# How to pick, from crystals of the CsCl type, a crystal with a given Debye temperature

Suppose we need a crystal with a Debye temperature of 131.18 K, within 10.00 K, and we have 13 crystals of the CsCl type to choose from. The Debye temperature is calculated with PET-MAD-S 1.6 in UPET 0.3.1, one candidate at a time. Earlier calculations have already provided the volume per atom for every candidate, as shown in the table below.

```
candidate  volume per atom (Å³)
KBr                        31.6
LaTe                       30.8
ZrNi                       16.3
YCd                        26.1
LiMg                       20.2
YHg                        25.7
LaZn                       26.2
ScCd                       22.0
CaLi                       31.6
AlRu                       13.2
LaCd                       30.1
TiRu                       14.5
TlCl                       28.3
```

Earlier work on crystals of the CsCl type shows a trend that helps here, since a larger volume per atom tends to come with a lower Debye temperature. Following this trend, we can pick the next candidate more sensibly.

Our first choice is ScCd. Its Debye temperature turns out to be 288.25 K. Since the result is too high, the next candidate should have a larger volume per atom. LaCd, at 30.1 Å³, gives 133.12 K. With this result we have found the crystal we were after, and no further calculations are needed. In total, the search for 131.18 K took two runs.